Using LDA in VASP 6.6.1, we look for the share of Al replaced by Pb at which AlAs (wurtzite) has a lattice parameter c of 6.545 Å, give or take 0.010 Å. Only the settings 0, 5.56, 12.5 and 25 % can be used for runs.

The first run, at 25 %, gives 7.006 Å. With the first result too high and the first setting already at the edge of the range, there is only one direction left to search. Running 5.56 % next gives 6.571 Å. That step helped but did not reach the target. A run further on, at 0 %, gives 6.547 Å. This meets the target within the tolerance, and the search is complete after three runs.